Which of 10 crystals of three elements comes to a c-axis lattice thermal conductivity at 300 K of 24.69 W/(m K), within 1.00 W/(m K), is found by calculating the candidates one after another with PBEsol in GPAW 26.7.0.

Previous calculations have established the transverse speed of sound of every candidate. These values are collected in the following table.

```
candidate,structure,transverse speed of sound (km/s)
In2BP3,I-4m2,3.0
Be4Te3Se,P-4m2,2.9
AlGa2Sb3,I-4m2,2.4
BAsO4,I-4,3.4
KCdP,P4/nmm,2.2
ZnHgS2,P-4m2,1.9
RbLuTe2,R-3m,1.8
Al2SbP,P-4m2,3.2
Sr2PCl,R-3m,2.5
NaLiTe,P4/nmm,2.0
```

For crystals of three elements, earlier results suggest a useful rule: where the transverse speed of sound is higher, the c-axis lattice thermal conductivity at 300 K is mostly higher too. This helps decide which candidate to try.

We start with Sr2PCl. Its c-axis lattice thermal conductivity at 300 K is 1.16 W/(m K). The last result lies below the target, which calls for a higher transverse speed of sound. The candidate BAsO4, at 3.4 km/s, yields 32.58 W/(m K). Joining the last two results with a straight line points to a transverse speed of sound near 3.2 km/s. The closest remaining candidate is Al2SbP, at 3.2 km/s, which yields 24.52 W/(m K). The target of 24.69 W/(m K) has now been reached closely enough, and this crystal ends the search after three runs.